My goal was a volume per atom of 20.1 Å³ for MnCdS2 (C2/m), within 0.1 Å³, by adjusting the biaxial strain in the (001) plane. I did the calculations in UPET at the PET-OMat-S level. Runs are possible only at 0, +1, +2 and +3 %.

My first run, at 0 %, gave 19.3 Å³. The last result was too low, and since stretching a crystal usually gives it more volume, +2 % was the sensible next setting. That run gave 19.8 Å³. From a linear estimate based on the last two results, the target should lie near +3.2 %. I ran the closest available setting, +3 %, and got 20.1 Å³. Close enough to the target, so I stopped here.